The task is to find the pressure at which Ga4AsP3 (Amm2) has a volume per atom of 22.3 Å³, give or take 0.1 Å³. We use GFN1-xTB in tblite and try one setting after another. Only 0, 1.5, 3 and 6 GPa are available as settings for the runs, and any answer must be chosen from among them.

Our first calculation, at 0 GPa, yields 22.8 Å³. Because the current value is too high, we need to push it the other way. Here a basic physical fact helps: pressure lowers the volume per atom. Following it, we choose 3 GPa and obtain 21.9 Å³. If we draw a straight line through the two most recent results, it meets the target near 1.7 GPa. We therefore run at 1.5 GPa, the closest available setting, and get 22.3 Å³. The result lies within the tolerance, which means the search is finished. Reaching 22.3 Å³ took three runs.